Using r2SCAN+rVV10 in the unnamed code, we calculate the density of 9 crystals of space group C222 one by one until a value of 8.603 g/cm³, within 0.200 g/cm³, is found.

For all candidates, the mean atomic mass is known in advance, as given in the following table.

| candidate | mean atomic mass (u) |
|---|---|
| Ge2CO6 | 28 |
| Si2SnO6 | 30 |
| ZrSi2O6 | 27 |
| Si2GeO6 | 25 |
| Ge2SnO6 | 40 |
| AuPdSn8 | 125 |
| Mg2CdHg2Te5 | 120 |
| ZrTi3O8 | 30 |
| Sr2TiTaNi2As4 | 82 |

Earlier results for crystals of space group C222 show a tendency for the density to be higher when the mean atomic mass is higher. This is used to guide the selection.

1. We start with Mg2CdHg2Te5, which gives 5.836 g/cm³.
2. The value falls short of the target, so we turn to a higher mean atomic mass and calculate AuPdSn8 (125 u), which yields 8.550 g/cm³.

This crystal is therefore the one that was sought, and the search ends after two runs.